The task is to find, among 12 crystals of space group Pmm2, one with a formation energy of -2.0289 eV/atom, within 0.1000 eV/atom. Candidates are calculated one by one with SevenNet-0 in SevenNet 0.13.0. From earlier calculations, the mean nearest-neighbour distance is known for every candidate. It is listed below.

```
candidate    mean nearest-neighbour distance (Å)
TaNb3Co12                                 2.4800
CaTi2PbO6                                 1.9731
Sr2LaTaO6                                 2.1088
KScSn2O6                                  2.1003
Zr2InAuO6                                 2.0621
AlCd3Ni3As                                2.5856
Si5Ge6Sn                                  2.4394
Al7GaN8                                   1.9066
HfVMo2N4                                  2.1332
Ca2LaNbO6                                 2.0667
Ni7PtSi4                                  2.3392
Mn2NiCuBiSb                               2.6125
```

In crystals of space group Pmm2, the formation energy is mostly higher where the mean nearest-neighbour distance is larger. Earlier results show this, and we use it to choose. The first candidate is Ni7PtSi4. Its formation energy comes out at -0.5491 eV/atom. Since the result is too high, the next candidate has a smaller mean nearest-neighbour distance. This is Zr2InAuO6, with 2.0621 Å. Its result: -2.0837 eV/atom. The result is within the tolerance. The search ends with this crystal.